The aim here is a lattice parameter c of 8.93 Å for Si3Ge5Sn2 (C2), to within 0.02 Å, by adjusting the share of Ge replaced by C. Each trial is a calculation with PBEsol in VASP 6.6.1. It helps to keep in mind that the calculations cover just 0, 6.67, 10 and 20 %, and nothing beyond these settings.

The first run, at 0 %, gives 9.07 Å. The first run already used a setting at one end of the available range, and its result came out too high. That leaves only settings on one side to try, so the next run uses 10 %. It gives 8.86 Å. Following a straight line through the latest two runs leads to roughly 6.7 %. At 6.67 %, the closest setting, the value is 8.93 Å. With this, the target of 8.93 Å is met within the tolerance, and no further runs are needed.